To find the pressure that brings the minimum direct gap of W4Te3S5 (Pm) to 0.69 eV (within 0.01 eV), I ran a series of LDA calculations in GPAW. All geometries had been relaxed with PBE+D3(BJ) before I ran these calculations. Keep in mind that I can only compute at 0, 1, 2, 3 and 4 GPa.

My first run was at 0 GPa, which gives 0.50 eV. A run at one limit of the range gave a value that is too low. The search can only move inward from there. Next comes 2 GPa, with a result of 0.60 eV.

A straight line through the last two runs reaches the target at about 3.8 GPa. The nearest setting I can use is 4 GPa, which gives 0.69 eV. So 4 GPa does it, with 0.69 eV, close enough to 0.69 eV. It took three runs.

I've put every run from above into the table below, in chronological order.

| pressure (GPa) | minimum direct gap (eV) |
|---|---|
| 0 | 0.50 |
| 2 | 0.60 |
| 4 | 0.69 |